The aim is to find the share of Sb replaced by Bi that brings the band gap of GeSb2Te4 (Cm) to 0.41 eV, within 0.01 eV. Each run is an r2SCAN+rVV10 calculation in VASP. Before these calculations, all structures were relaxed with rev-vdW-DF2. For reference, the available settings are 0, 25, 50, 75 and 100 %, and no others.

At 50 %, the first calculation yields 0.32 eV. The value is below the target, and a single run cannot tell the direction, so we try 0 % next. The result is 0.22 eV. A straight line through the last two runs reaches the target at about 95 %. The nearest available setting is 100 %, which gives 0.48 eV. From the last two runs, a linear estimate gives roughly 73 %. The next run is at 75 %, the nearest available setting, with a result of 0.41 eV. With this, the target of 0.41 eV is reached within the tolerance, and no further runs are needed.